The question here is at which pressure the band gap of GaN (wurtzite) reaches 2.424 eV, within 0.020 eV. We answer it with PBE calculations in Elk. We took structures that had already been relaxed with PBEsol. Runs can be done at 0, 4, 8 and 16 GPa, but not at any setting in between or beyond.

At 8 GPa, the first result is 2.214 eV. The value is below the target, but one run alone cannot tell us which way to move. A second run at 0 GPa gives 1.954 eV.

From a straight line through the two latest results, the target should be reached at about 14.5 GPa. Running at 16 GPa, the nearest option, gives 2.436 eV. This result is close enough, so no further runs are needed.